Band gap of crystals that contain nitrogen: search for a target value

This search looked among 8 crystals that contain nitrogen for one with a band gap of 2.32 eV, within 0.09 eV, calculating one candidate after another with AM05 in VASP. Before these calculations, the structures had been relaxed with PBE. The table below lists the known mean atomic mass of each candidate.

| candidate | structure | mean atomic mass (u) |
|---|---|---|
| HgSiN2 | P3m1 | 64 |
| AlIn5N6 | P31m | 57 |
| Hf3TiN4 | Pm-3m | 80 |
| VWN2 | P6_3/mmc | 66 |
| Y2Si3N4O3 | P-42_1m | 31 |
| Si3Ge3N8 | R-3m | 30 |
| Hf2Ti2CN3 | R3m | 63 |
| ScAlGa4N6 | Cm | 36 |

Among crystals that contain nitrogen, earlier results had shown that the band gap was mostly smaller where the mean atomic mass was higher. The candidates were picked with this in mind.

The search began with HgSiN2, which gave 0.00 eV. Too low, so the search moved to a lower mean atomic mass, choosing Y2Si3N4O3 at 31 u. It gave 2.79 eV. From the last two results, a linear estimate placed the target near a mean atomic mass of 37 u. The candidate closest to this, ScAlGa4N6 with 36 u, gave 2.27 eV. This crystal met the target within the tolerance, so the search ended here.